Among 11 crystals of three elements, we are looking for one with a minimum direct gap of 1.180 eV, within 0.080 eV. We compute the minimum direct gap for one crystal after another, using revPBE+D3(BJ) in SIESTA. Before any of this, the structures had already been relaxed with PBE.

To guide the choice we have the mean atomic mass for all candidates, as listed here.

```
candidate,structure,mean atomic mass (u)
Ge3SnO8,P3m1,39
MgZnO2,Pmc2_1,30
Lu4Se3O3,Cm,98
Ga2BAs3,Imm2,63
MgSnO3,R-3,38
Si3SnO8,P3m1,28
La2CdTe4,I-42d,129
La2CdSe4,I-42d,101
Lu4S3O3,Cm,84
Ga4AsP3,Cm,56
La2CdS4,I-42d,74
```

Earlier results give a useful rule for crystals of three elements: where the mean atomic mass is higher, the minimum direct gap is mostly smaller. We let this guide the choice.

1. First up is MgSnO3, with a minimum direct gap of 2.769 eV.
2. The result exceeds the target. The next choice, La2CdSe4, has a higher mean atomic mass of 101 u and gives 1.184 eV.

This is the one, so we stop the search here.